## Exercise: finding a wanted effective electron mass among crystals of three elements

There are 12 candidates, all of them crystals of three elements. We want one with an effective electron mass of 0.529 mₑ, accurate to 0.030 mₑ. The calculations use LDA, run in VASP. The crystal structures were relaxed beforehand with PBE.

We already know the band gap for every candidate from earlier calculations. They are collected in the following table.

| candidate | structure | band gap (eV) |
|---|---|---|
| MgHfO3 | Cmce | 3.091 |
| ScGaAs2 | R3m | 0.595 |
| SrPbO3 | Cmcm | 0.672 |
| LuY3O6 | R3 | 4.252 |
| HfS2O6 | Pa-3 | 3.863 |
| ScInN2 | R-3m | 0.897 |
| SbAsO5 | C2/c | 1.777 |
| Na2SeO | P31m | 0.414 |
| ZrSi2O6 | C222 | 4.770 |
| Al3As2P | C222 | 1.234 |
| Y3In2N5 | Immm | 1.373 |
| WPbO4 | I4_1/amd | 3.634 |

Among crystals of three elements, a larger band gap mostly goes with a larger effective electron mass. This is known from earlier results. It helps us choose the next candidate. First we take SbAsO5. Its effective electron mass is 0.436 mₑ. This is too low. So we choose a crystal with a larger band gap: WPbO4, with 3.634 eV. It gives 0.871 mₑ. The result exceeds the target. The next candidate should have a smaller band gap. We take MgHfO3, whose band gap is 3.091 eV, and obtain 0.543 mₑ. The tolerance is met. We have found the crystal after three runs.